We want the biaxial strain in the (0001) plane at which Si (R-3) has a volume per atom of 17.69 Å³, with a tolerance of 0.05 Å³. Each run is a PET-MAD-S 1.6 calculation in UPET 0.3.1. Only the following settings can be used in a run: -2, -1, 0, +1 and +2 %.

The first run, at 0 %, gives 18.19 Å³. The next run uses -1 % and gives 17.92 Å³. This choice follows from two facts: the value so far is too high, and stretching a crystal usually gives it more volume. The linear estimate from the last two runs is about -1.9 %. At -2 %, the nearest available setting, the result is 17.67 Å³. This lies within the tolerance around the target, and the search is complete after three runs.

All runs from this section are collected in the following table, in the order they were carried out.

| strain (%) | volume per atom (Å³) |
|---|---|
| 0 | 18.19 |
| -1 | 17.92 |
| -2 | 17.67 |